# How the pressure can be chosen to give Ag3Sn (P-6m2) a set mean nearest-neighbour distance

We now ask at which pressure the mean nearest-neighbour distance of Ag3Sn (P-6m2) reaches 2.817 Å, to within 0.003 Å, and we answer this with calculations using LDA in VASP 6.6.1. The calculations, however, can be carried out only at 0, 2.5, 5, 7.5 and 10 GPa, so any answer has to come from among these settings.

The search opens with a run at 10 GPa, which gives 2.788 Å. So far the result is too low. Physics tells us that pressure usually brings the atoms closer together, and following that hint we move to 7.5 GPa, where the value comes out at 2.801 Å.

Fitting a straight line to the last two points, we expect the target at about 4.4 GPa, so the next run is at 5 GPa, the nearest available setting. It yields 2.815 Å. The result therefore lies close enough to the target of 2.817 Å, and we stop after three runs.